Identification of a crystal with a prescribed Fermi velocity among crystals of three elements

The task is to identify which of 10 crystals of three elements has a Fermi velocity of 3.42 ×10⁵ m/s within 0.10 ×10⁵ m/s. Candidates are calculated one after another with optB88-vdW, using CP2K 2026.2. Prior to these calculations, all structures had been relaxed with PBE+D3(BJ). The following table gives the known mean atomic mass of each candidate.

```
candidate	mean atomic mass (u)
Pt2TeS (R3m)	137.5
ZnSnN2 (P-6m2)	53.0
ReSeS (R3m)	99.1
ZnGeN2 (P-6m2)	41.5
TiSeS (P3m1)	53.0
NbSeS (R3m)	68.0
ZrTeSe (P3m1)	99.3
ZnSiN2 (P-6m2)	30.4
HfTeSe (P3m1)	128.4
PtTeSe (P3m1)	133.9
```

For crystals of three elements, a higher mean atomic mass has been found in earlier results to go mostly with a higher Fermi velocity, and the selection was guided accordingly.

The search is started with Pt2TeS, which gives 6.44 ×10⁵ m/s.

This result is too high, so a crystal with a lower mean atomic mass is taken next: ZnGeN2, with a mean atomic mass of 41.5 u. It gives 3.39 ×10⁵ m/s.

This is within the tolerance of the target, 3.42 ×10⁵ m/s, and this crystal is therefore identified as the one sought. The search ended after two runs.